## Adjusting the thickness of a film with (110) faces to reach a target minimum direct gap in InCuSe2 (I-42d)

Here we search for the thickness of a film with (110) faces that gives InCuSe2 (I-42d) a minimum direct gap of 0.549 eV, to within 0.040 eV. The calculations are done with PBEsol, using GPAW. To answer this, we work with a short list of settings: 4.1, 6.1, 8.2 and 10.2 Å. No other settings can be used for the runs.

The first run, at 4.1 Å, gives 1.279 eV.

With 6.1 Å, the next run gives 0.942 eV. We chose this setting because the first run, made at one end of the range, gave a value that was too high, which leaves only the settings on one side.

The last step went the right way but not far enough, so the next run is at 8.2 Å, further on. It gives 0.658 eV.

The value moved toward the target without reaching it. The next run goes further, to 10.2 Å, and gives 0.538 eV.

This is close enough to the target of 0.549 eV, so the search ends after four runs.